### Selecting a crystal from crystals that contain zirconium by its effective hole mass

Among 16 crystals that contain zirconium, we seek one whose effective hole mass equals 2.32 mₑ within 0.09 mₑ, evaluating the candidates one after another with mBJ in VASP. All structures had previously been relaxed with PBEsol, a different method from the one used for the properties. For each candidate, the band gap has already been calculated, and these values are collected in the following table.

```
candidate         structure  band gap (eV)
ZrTeO4                 Cmmm          1.716
SrZrAl2O6            P4/mmm          2.543
ZrHfSn2Pb4O12          Amm2          3.389
ZrHfSiSnO8             Pmmm          3.085
Zr2SN2                P-3m1          1.173
ZrSnPb2O6              I4mm          3.395
ZrPtGe         half-Heusler          1.366
ZrNiGe         half-Heusler          0.674
ZrTiGe2O6              I4mm          2.495
Zr2GeSnO8             I-42m          3.887
ZrHfGeSnO8               Pm          3.664
ZrSO                  P2_13          3.219
ZrSi2SnO8             I-4m2          4.494
Zr2HfSiO8             P-4m2          3.244
SrZrAl2O6             I-42m          3.881
CaZrAl2O6            P4/mmm          2.570
```

Since earlier results for crystals that contain zirconium show a larger band gap mostly accompanying a larger effective hole mass, the search among them relied on this tendency. For the first candidate, ZrSO, the calculation gives 0.74 mₑ. With the result too low, the search moves to ZrSi2SnO8, whose band gap of 4.494 eV is larger, and obtains 2.80 mₑ. The straight line through the last two points reaches the target at a band gap near 4.197 eV, and Zr2GeSnO8, whose band gap of 3.887 eV is closest among those left, yields 2.36 mₑ. Its value matches the target of 2.32 mₑ within the tolerance, so this crystal is the one the search was looking for.